## Search among crystals that contain selenium for a target effective electron mass

This report covers a search among 11 crystals that contain selenium for an effective electron mass of 0.20 mₑ within 0.01 mₑ. Each candidate is calculated separately with PBEsol in GPAW. For each candidate, the minimum direct gap from earlier calculations is as follows.

```
candidate    structure  minimum direct gap (eV)
MgCd3SeS3         P3m1                      1.0
Cd4Te3Se         P-4m2                      0.5
ZnCd4SeS4           Cm                      0.9
Mg6TeSe4S         P3m1                      1.3
MgCd5Se3S3          Pm                      0.9
CaZn2SeS2         P3m1                      1.6
RbYSeO            Pmm2                      0.7
Pb3SeS2           P31m                      1.1
Mg3Zn3Te5Se       P3m1                      1.0
Cd5HgSe3S3          Cm                      0.4
Cd4TeSe2S           Pm                      0.2
```

Guiding rule, from earlier results for crystals that contain selenium: the minimum direct gap and the effective electron mass mostly rise together, so a larger minimum direct gap points to a larger effective electron mass.

ZnCd4SeS4 is calculated first and gives 0.11 mₑ. The value falls short of the target. Next is Mg6TeSe4S, which has a larger minimum direct gap (1.3 eV). Result: 0.20 mₑ. The value agrees with 0.20 mₑ within tolerance, which identifies this crystal as the one being searched for.